**Which pressure gives NbMnP2 (P-3m1) the density of states near the Fermi level we want**

I search for the pressure that gives NbMnP2 (P-3m1) a density of states near the Fermi level of 0.500 states/eV per atom, within 0.004 states/eV per atom. The runs use rSCAN in VASP. I relaxed the crystal structures beforehand with PBE, a different method from the one behind these values. Keep in mind that the setup allows 0, 1.5, 3 and 4.5 GPa and nothing else.

The first run, at 3 GPa, gives 0.509 states/eV per atom.

The value is too high. With only one run I cannot tell the direction, so I try 4.5 GPa next and get 0.487 states/eV per atom. Although 0.500 states/eV per atom falls between the results for the neighbouring settings 3 GPa and 4.5 GPa, neither of them comes within the tolerance, so the search ends without a match. Of the two, 3 GPa comes closest with 0.509 states/eV per atom, and interpolating linearly between them puts the target near 3.6 GPa.